# Searching crystals of four elements for a wanted density

The question: which of 14 crystals of four elements has a density of 8.22 g/cm³, within 0.20 g/cm³? The density is calculated with PBEsol in SIESTA, one candidate at a time. Each candidate's mean atomic mass is known in advance, as follows:

```
candidate             mean atomic mass (u)
Mn3NiPdPt (Pmm2)                     87.50
Ba2HfPbO6 (P4/mmm)                   75.63
Li2CoCuO4 (I-4m2)                    25.04
La2YTaO7 (Cmmm)                      59.97
Li4InCuSn2 (R-3m)                    55.44
Na2V2S3O3 (R3m)                      29.20
Ga2In2SbAs3 (Cm)                     89.45
Ca2ScBiO6 (R-3)                      43.01
ZrPdSiGe (Pm)                        74.59
Ba2TaAsO6 (Fm-3m)                    62.65
Ga2Ag2TeSe3 (Fmm2)                   89.96
Sc2Ga2SiO8 (C2/m)                    29.65
Sr2CdSi2O7 (P-42_1m)                 37.98
Al3Ga3As5P (P3m1)                    57.97
```

Among crystals of four elements, a higher mean atomic mass mostly goes with a higher density. Earlier results show this. It guides which candidate to try next.

The search begins with Li2CoCuO4, which gives 5.05 g/cm³.

Below the target, so we move to a higher mean atomic mass. La2YTaO7 (59.97 u) yields 6.85 g/cm³.

Linear estimate from the last two results: mean atomic mass about 86.56 u. Closest remaining candidate Mn3NiPdPt (87.50 u) gives 10.64 g/cm³.

Drawing a straight line through the last two results gives about 69.92 u for the mean atomic mass. Of those left, ZrPdSiGe (74.59 u) is nearest: 7.37 g/cm³.

The linear estimate from the last two results is a mean atomic mass of about 77.95 u. Among the remaining candidates, Ba2HfPbO6 is nearest, with 75.63 u. The result is 8.29 g/cm³.

This crystal is the one sought. The search took five runs.